We ask at which biaxial strain in the (0001) plane the density of states near the Fermi level of CoNi3 (R-3m) reaches 1.289 states/eV per atom, within 0.009 states/eV per atom, and answer with PBEsol calculations in VASP. Runs are available at -1.5, 0, +1.5 and +3 % and at no other setting.

A first calculation at 0 % gives 1.234 states/eV per atom. Too low so far. Lacking a direction from a single run, we calculate at +1.5 % and obtain 1.292 states/eV per atom. The run at +1.5 % gives 1.292 states/eV per atom, which meets the target of 1.289 states/eV per atom. The search takes two runs.